### Mean nearest-neighbour distance of Zn4S3O (P3m1) as a function of biaxial strain in the (0001) plane

We search for the biaxial strain in the (0001) plane that brings the mean nearest-neighbour distance of Zn4S3O (P3m1) to 2.193 Å within 0.001 Å, using PBE+D3(BJ) in SIESTA 5.4.2. We can run calculations only at -2, -1, 0, +1 and +2 %.

At 0 %, the first run yields 2.207 Å. The current result is too high, and stretching a crystal usually moves its atoms apart. The search therefore tries −1 % next and obtains 2.199 Å. The linear estimate from the last two runs puts the target near −1.7 %. We run the closest setting, −2 %, and get 2.192 Å. That meets the target of 2.193 Å within the tolerance, and the search stops.